**Selecting one of the crystals that contain barium by its band gap**

Among 8 crystals that contain barium, we seek one whose band gap is 1.77 eV, to within 0.10 eV. Each candidate is calculated in turn with r2SCAN+rVV10, using VASP. The geometries were not optimized anew: they had been relaxed beforehand with r2SCAN.

The table below gives the mean atomic mass of every candidate, which is known beforehand.

```
candidate             mean atomic mass (u)
BaSr2Si6N2O12 (P-3)                     30
Ba4Ti5PbO15 (P4/mmm)                    49
BaZrAl2O6 (P4/mmm)                      38
Ba2SnPbO6 (Fm-3m)                       70
Ba4Zr3TiO12 (P4/mmm)                    53
Ba2ScTaO6 (Fm-3m)                       60
BaSrTi2O6 (P4/mmm)                      42
BaRh2Ge2 (I4/mmm)                       98
```

For crystals that contain barium, earlier results indicate that the band gap is mostly smaller where the mean atomic mass is higher. The choice of candidate is guided accordingly.

We begin with BaSr2Si6N2O12, for which the calculation gives 5.29 eV. The value lies above the target, which points to a crystal with a higher mean atomic mass. For Ba2SnPbO6, with 70 u, the result is 0.00 eV. Assuming a straight-line relation between the last two results, we arrive at a mean atomic mass of about 57 u. Taking Ba2ScTaO6, at 60 u the nearest remaining, we find 3.60 eV. Let us summarize the search. Following its rule and the results gathered, one expects the desired crystal to have a mean atomic mass no lower than 60 u and no higher than 70 u. Inspection of the remaining candidates shows that none has a mean atomic mass in this interval, so the search yields no crystal. For comparison, Ba2SnPbO6 gave the closest value, 0.00 eV, over the three runs carried out.